### Finding the biaxial strain in the (001) plane that gives GaB2PN2 (I-4m2) the wanted phonon-limited hole mobility at 300 K

At which biaxial strain in the (001) plane does the phonon-limited hole mobility at 300 K of GaB2PN2 (I-4m2) come to 66.3 cm²/(V s), within 8.0 cm²/(V s)? We answer this with calculations using PBEsol in Quantum ESPRESSO. The mobility also draws on other calculations: HSE06 bands from VASP, and GGA electron–phonon couplings from Quantum ESPRESSO. Calculations were possible only at 0, +1.2, +2.4 and +3.6 %.

The search begins at 0 %, with a result of 223.6 cm²/(V s). With the first run at an extreme setting and its value too high, every remaining setting lies on one side of it. Of these, we take +1.2 % next, and it gives 177.8 cm²/(V s).

From the last two runs, a linear estimate gives about +4.1 %. We take the nearest available setting, +3.6 %, and obtain 63.1 cm²/(V s). That is close enough to the target of 66.3 cm²/(V s), and the search stops after three runs.